This search covers 10 crystals of 5 elements. It looks for a mean nearest-neighbour distance of 2.49 Å, within 0.03 Å. Each run is a PET-OMat-S calculation in UPET 0.3.1 for a single candidate. The candidates and their known mean atomic masses are as follows.

```
candidate             mean atomic mass (u)
YScAlInN4 (Pmm2)                     41.46
Al4Ga2Sb3AsP2 (Pm)                   62.46
Sc2GeSnSb2S8 (C222)                  55.80
CuAgHgGeSe4 (Aem2)                   95.06
YZn2InSi2N6 (P1)                     39.56
SrFeReAsO6 (R3)                      50.06
CdSn2Pb3TeSe5 (Cmmm)                124.49
Al5Ga2InAs6P2 (Pm)                   56.29
BaCaCoWO6 (F-43m)                    51.62
Si3GeSnPbN8 (Pm)                     42.49
```

Earlier results cover crystals of 5 elements. Within this group, the mean nearest-neighbour distance is mostly larger when the mean atomic mass is higher. This trend guides the next choice.

1. The first calculation is for SrFeReAsO6. The result is 1.97 Å.
2. The value lies below the target. So the next candidate should have a higher mean atomic mass. Al4Ga2Sb3AsP2 is chosen, at 62.46 u. Its result is 2.50 Å.

This crystal matches the target of 2.49 Å. The search is complete after two runs.